# Looking through crystals that contain yttrium for a crystal of the right maximum zone-centre phonon frequency without LO shift

The question is which of 16 crystals that contain yttrium has a maximum zone-centre phonon frequency without LO shift of 317.82 cm⁻¹, within 20.00 cm⁻¹. The maximum zone-centre phonon frequency without LO shift is calculated for one candidate at a time with PET-OMAD-S+D3(BJ) in UPET 0.3.1.

Here is the mean nearest-neighbour distance for each candidate, taken from earlier calculations:

| candidate | structure | mean nearest-neighbour distance (Å) |
|---|---|---|
| YAl4N5 | I4/m | 1.97 |
| YScCl6 | R3 | 2.49 |
| YBi2SbS6 | Cm | 2.65 |
| Y2Sc4AlN7 | I4mm | 2.15 |
| YSc3InN5 | Cm | 2.21 |
| YSc2AlN4 | Cmmm | 2.17 |
| Y2ScGaN4 | Cm | 2.17 |
| Y2ScInN4 | I4/mmm | 2.29 |
| YAl4GaN6 | Cm | 1.91 |
| YSc4N5 | Immm | 2.22 |
| YSc2In2N5 | R3m | 2.27 |
| Y2Al2In3N7 | R3m | 2.24 |
| Y2ScInN4 | P2/m | 2.31 |
| YSc5GaN7 | Cm | 2.18 |
| YSc2N3 | I4/mmm | 2.20 |
| YScGaN3 | P3m1 | 2.22 |

To choose the next candidate, it helps that for crystals that contain yttrium a larger mean nearest-neighbour distance has mostly gone with a lower maximum zone-centre phonon frequency without LO shift in earlier results. First up is YAl4GaN6, and its maximum zone-centre phonon frequency without LO shift is 786.11 cm⁻¹. This is too high. Going to a larger mean nearest-neighbour distance leads to YScCl6, at 2.49 Å, which gives 319.42 cm⁻¹. This crystal matches the target within tolerance, which ends the search.